Target: a density of 1.98 g/cm³, within 0.07 g/cm³. Candidates: 11 crystals that contain sulfur. I calculate them one by one with PET-MAD-S 1.6+D3(BJ), in UPET.

The mean atomic mass is known in advance for all candidates:

```
candidate,structure,mean atomic mass (u)
ZnCd3Te2S2,Cmm2,90.24
Li2InBiS4,C2/m,58.24
Cd3Te2S,I-4m2,104.08
Li3PS4,I-42m,22.50
CdZnS2,P-4m2,60.48
In8Te3Se3S2,P3m1,100.15
Sn4Se5S3,Cm,80.49
Zr3Se2S4,P-1,62.21
Zn2TeS,P3m1,72.60
Mo4Te2SeS5,Pm,73.19
Hf5Se4S6,P3m1,93.38
```

Previous results for crystals that contain sulfur link mean atomic mass and density. Those with a higher mean atomic mass mostly have a higher density, and I choose on that basis.

First candidate: Mo4Te2SeS5. Result: 6.06 g/cm³. Too high. Moving to a lower mean atomic mass, the next choice is Li2InBiS4 (58.24 u), which yields 4.93 g/cm³. That is above the target. Next is Li3PS4, with a lower mean atomic mass of 22.50 u. Result: 1.97 g/cm³. This crystal meets the target. Done after three runs.